# Search over share of Cd replaced by Zn for a chosen lattice parameter c of MnCdTe2 (P312)

Goal: a lattice parameter c of 6.68 Å for MnCdTe2 (P312), within 0.02 Å, by adjusting the share of Cd replaced by Zn. All runs use PBE in VASP 6.6.1. Runs are possible at 0, 33.3, 66.7 and 100 %, and at no settings outside this list.

I start at 33.3 %, which gives 6.81 Å.

That is too high, and one run does not tell me which way to go, so I make a second run at 66.7 %. It gives 6.68 Å.

With that, the target is met and no further runs are needed.